# A crystal with a target minimum optical phonon frequency among crystals of three elements

To find which of 11 crystals of three elements comes within 7.0 cm⁻¹ of a minimum optical phonon frequency of 237.7 cm⁻¹, I ran HISS in the unnamed plane-wave code for one candidate at a time.

For each candidate, the bulk modulus is known from previous calculations:

\begin{tabular}{lr}
\hline
candidate & bulk modulus (GPa) \\
\hline
TiAlAg2 (P4/mmm) & 98 \\
HfTi2C3 (Immm) & 273 \\
Be4CdTe5 (I-4m2) & 58 \\
In3BN4 (P-43m) & 199 \\
V6GeSn (Pm-3) & 207 \\
TaNbW2 (Heusler) & 271 \\
Ti2VC3 (Immm) & 317 \\
HfCdN2 (P3m1) & 194 \\
LaCuO2 (P6\_3/mmc) & 112 \\
TiAlPt2 (P4/mmm) & 219 \\
Y2C3N6 (C2/m) & 113 \\
\hline
\end{tabular}

Earlier results for crystals of three elements show that those with a higher bulk modulus mostly have a higher minimum optical phonon frequency. I used this to choose the candidates.

For TaNbW2, the first candidate, the result is 160.3 cm⁻¹.

Since the value is too low, the next choice is Ti2VC3, whose bulk modulus is higher at 317 GPa. The result is 233.4 cm⁻¹.

This is the crystal I was looking for, so the search ends here.